The aim is a density of 7.00 g/cm³ for Ti2NbGe6 (C222), within 0.02 g/cm³, by changing the biaxial strain in the (010) plane. Each setting was calculated with PBE, using SIESTA. One thing to be aware of is that the setting cannot be varied freely. Runs are possible at -3, -2, -1 and 0 % and at no other values.

A first run at −1 % gives 7.12 g/cm³. The current result is too high, and stretching a crystal usually lowers its density. Putting those two together, the next setting to try was 0 %. It gave 7.01 g/cm³. Since this is within the tolerance, the search is finished, with two runs in total.